The aim is to find, among 11 crystals of three elements, a crystal whose volume per atom is 35.07 Å³ to within 0.90 Å³. Candidates were calculated one after another using PBEsol in VASP 6.6.1. The known mean atomic masses of the candidates are as follows.

```
candidate,structure,mean atomic mass (u)
Zn4Bi2O,I4/mmm,99
NaSmO2,P6_3/mmc,51
Mg4PbS5,I4/mmm,46
Hf3CN2,P-3m1,96
Ta3Nb5N8,P3m1,70
GeSnPb2,P-4m2,151
GeSn2Pb,Pmm2,129
Cr2AlC,P6_3/mmc,36
Ta3V7Si6,P-62m,67
LiBi6Se8,R-3,126
Nb6InPt,Pm-3,108
```

Among crystals of three elements, a higher mean atomic mass has in earlier results mostly gone together with a larger volume per atom, and the search makes use of this. A first calculation on Ta3Nb5N8 yields 10.65 Å³. The next candidate is GeSnPb2, selected for its higher mean atomic mass of 151 u, since the previous value was too low. Its result is 34.77 Å³. The result for GeSnPb2, 34.77 Å³, lies within the tolerance, which ends the search after two runs.